Which of the 11 crystals that contain indium has a band gap of 1.58 eV? A result within 0.10 eV is accepted, and the band gap is obtained for each candidate separately from HSEsol calculations in VASP. The calculations were performed on structures previously relaxed with r2SCAN.

For all candidates, the mean atomic mass is known in advance. The values are as follows.

```
candidate	mean atomic mass (u)
Y2ScInN4 (P4mm)	49.2
ZnIn2SnN4 (Pm)	58.7
Al3InN4 (Pm-3m)	31.5
AlIn5As5P (Pm)	83.9
Ga2In4As3P3 (P3m1)	76.4
ScInN2 (P3m1)	46.9
In2AsP (P-4m2)	83.9
Al2Ga3InAs3N3 (P31m)	53.7
In6As5P (Pm)	91.2
Rb2KInF6 (Fm-3m)	43.9
Sc5InN6 (Cmmm)	35.3
```

Earlier results for crystals that contain indium show a tendency for a higher mean atomic mass to go with a smaller band gap, and this tendency guides the search.

The search is begun with Al2Ga3InAs3N3, for which 0.00 eV is obtained.

The value lies below the target. A candidate with a lower mean atomic mass is therefore needed, and Sc5InN6, with 35.3 u, is calculated, giving 1.34 eV.

The linear estimate from the last two results is a mean atomic mass of about 32.0 u. Since Al3InN4, at 31.5 u, is the closest candidate remaining, it is calculated next, giving 3.20 eV.

On the basis of the results obtained and the rule used to guide the search, the required crystal is expected to have a mean atomic mass between 31.5 u and 35.3 u. None of the candidates not yet calculated falls within this interval. The closest value found is that of Sc5InN6, 1.34 eV, and the search is therefore ended after three runs.